Finding the thickness of a hydrogen-capped film with (110) faces that gives SiGe (zinc blende) a chosen ionisation energy

Here the thickness of a hydrogen-capped film with (110) faces serves as the setting to be tuned. The goal is an ionisation energy of 5.003 eV for SiGe (zinc blende), within 0.030 eV, as calculated with LDA in GPAW. Each crystal structure had first been relaxed using PBEsol. Each calculation must use one of the settings 3.9, 5.9, 7.8 and 9.8 Å. Settings outside this list are not available.

At 9.8 Å, the result is 4.501 eV.

The first run was made at an extreme setting. Its result was too low. This left only the settings on one side as candidates. The next choice was 7.8 Å, which gave 4.571 eV.

The target has not yet been reached in this direction. Continuing to 5.9 Å gives 4.708 eV.

The result moved toward the target without reaching it. A run further along, at 3.9 Å, gives 5.005 eV.

This result lies within the tolerance, so the search ends here.